The biaxial strain in the (0001) plane is sought at which GeSn (R-3m) has a mean nearest-neighbour distance of 2.553 Å, with a tolerance of 0.002 Å. Calculations with PBEsol in Quantum ESPRESSO decide the question. The set of permitted settings is restricted to -1.5, 0, +1.5 and +3 %.

Starting at +3 %, the result is 2.585 Å. The setting +1.5 % is chosen next, since the value so far is too high and stretching a crystal usually moves its atoms apart. The calculation at +1.5 % gives 2.569 Å. From the last two runs a linear estimate gives about 0.0 %, so the next run is at 0 %, the nearest setting to it. It returns 2.554 Å. The deviation from 2.553 Å is within the tolerance. The search is complete after three runs.